# Target minimum optical phonon frequency for TiGeO4 (Cmmm): search over biaxial strain in the (001) plane

This search targets a minimum optical phonon frequency of 74 cm⁻¹, within 3 cm⁻¹, for TiGeO4 (Cmmm), varying the biaxial strain in the (001) plane. All runs use PBE in VASP. Runs can be performed at -1.6, -0.8, 0 and +0.8 %, and at no other setting.

Starting at 0 %, the calculation returns 66 cm⁻¹. Being too low, and with the direction not yet known from one run, the result calls for a second run at -1.6 %. This gives 90 cm⁻¹. A linear estimate based on the last two runs points to about -0.53 %, and the nearest available setting, -0.8 %, yields 81 cm⁻¹. Neither -0.8 % nor 0 % gives a result within the tolerance of the target value, although the target of 74 cm⁻¹ lies between their results and no setting lies between them. The best available result is 81 cm⁻¹, at -0.8 %. By linear interpolation, the target would be reached near -0.43 %.